Screening crystals of space group Fm-3m that contain oxygen by density

Among 17 crystals of space group Fm-3m that contain oxygen, the aim is to find one with a density of 5.548 g/cm³, within 0.200 g/cm³, by calculating the density with HSE06 in VASP for one candidate after another. Already known for each candidate is the mean atomic mass, given in the following table.

| candidate | mean atomic mass (u) |
|---|---|
| Sr2YFeO6 | 42 |
| Ba2ZrGeO6 | 53 |
| Sr2RuBiO6 | 58 |
| ScTaSn2O6 | 56 |
| Ba2BiPO6 | 61 |
| NbAlPb2O6 | 63 |
| Ca6SiGeO2 | 37 |
| Ba2TiNbO6 | 51 |
| Ca6GeO8 | 29 |
| Ba6GeO8 | 68 |
| Ca2RuBiO6 | 49 |
| Ba2TaAsO6 | 63 |
| ScTaPb2O6 | 74 |
| Sr2LuFeO6 | 50 |
| Ba2ZrTiO6 | 51 |
| Ba2ZrSnO6 | 58 |
| Ba2LuRuO6 | 65 |

Among crystals of space group Fm-3m that contain oxygen, a higher mean atomic mass has mostly gone with a higher density in earlier results, and this guides the search.

1. To begin with, Sr2LuFeO6 is calculated and yields 6.562 g/cm³.
2. That is too high, so a crystal with a lower mean atomic mass comes next: Sr2YFeO6, whose mean atomic mass is 42 u. It gives 5.342 g/cm³.
3. Since the result is too low, the next candidate has a higher mean atomic mass. This is Ca2RuBiO6, at 49 u, and it gives 5.666 g/cm³.

Since this is within the tolerance of the target value, this crystal is the one that was looked for, found after three runs.